**Exercise: tuning the band gap of AlInS3 (R3c) through the biaxial strain in the (0001) plane**

Our target is a band gap of 1.36 eV for AlInS3 (R3c), with a tolerance of 0.02 eV. The quantity to vary is the biaxial strain in the (0001) plane. Calculations are done with PBEsol in VASP. Only the settings -2, -1, 0, +1 and +2 % are available for the calculations.

Start with a run at 0 %. This gives 1.60 eV. The result is above the target. To learn which way the value moves, we run at -2 %. This gives 1.74 eV. The direction was wrong. We switch to the other side and try +1 %. This gives 1.49 eV. The linear estimate is +2.6 %. Of the available settings, +2 % is nearest. It yields 1.37 eV. The tolerance is met. The search took four runs.